We ask at which biaxial strain in the (001) plane the mean nearest-neighbour distance of Fe2MoB4 (Immm) reaches 1.9402 Å, within 0.0020 Å, and answer with MACE-MPA-0 calculations in MACE 0.3.16. Runs are available at -2, -1, 0, +1 and +2 % and at no other setting.

The search begins at 0 %, which gives 1.9431 Å.
It is known that stretching a crystal usually moves its atoms apart. As the present result is too high, the search continues with -2 % and finds 1.9267 Å.
The runs at -2 % and 0 % enclose the target. We choose -1 % in between and obtain 1.9350 Å.
Between -1 % and 0 %, two adjacent settings, the result passes through 1.9402 Å. Neither setting comes within the tolerance, and the search ends here. 0 % lies closest with 1.9431 Å. A straight line through both results meets the target at about -0.4 %.